### Finding a crystal with a chosen volume per atom among crystals of space group C2

Calculations with MACE-MPA-0 in MACE 0.3.16 are used to find which of 12 crystals of space group C2 reaches a volume per atom of 25.0 Å³, within 0.6 Å³. We go through the candidates one by one.

Each candidate comes with a known mean atomic mass, as listed here.

```
candidate         mean atomic mass (u)
AgAu2Pt3                         181.2
MgZnO2                            30.4
Sc4Se2SO3                         41.8
YSc2AlGaInN6                      39.5
MgZn4CdSe6                        72.7
Ti3Se2O4                          40.6
Si11Sn                            35.6
Si2CO6                            18.2
Mg2Ge2Sb3P                        73.8
SnC3O8                            23.6
Li4ZrPbO6                         35.2
Cd2Cu2Ag2GeSnSe8                  86.9
```

We can make use of earlier results for crystals of space group C2. In those, the mean atomic mass and the volume per atom mostly rise together, so a higher mean atomic mass points to a larger volume per atom.

1. The search opens with SnC3O8, whose volume per atom turns out to be 9.9 Å³.
2. The value is below the target. We therefore choose Cd2Cu2Ag2GeSnSe8, which has a higher mean atomic mass of 86.9 u, and obtain 26.4 Å³.
3. Following the straight line through the last two results leads to a mean atomic mass near 81.5 u. The best match left is Mg2Ge2Sb3P, at 73.8 u. Its value is 29.0 Å³.
4. The result for Mg2Ge2Sb3P moved away from the target, against the rule of thumb. So the mean atomic mass is not all that matters. The search goes on. We are above the target, so the next crystal should have a lower mean atomic mass. Sc4Se2SO3 fits, with 41.8 u, and gives 17.0 Å³.
5. A straight line through the last two results puts the target at a mean atomic mass of about 63.1 u. Of the crystals left, MgZn4CdSe6 comes nearest, with 72.7 u. It gives 25.3 Å³.

The result lies within the tolerance, so we have found the crystal we wanted after five runs.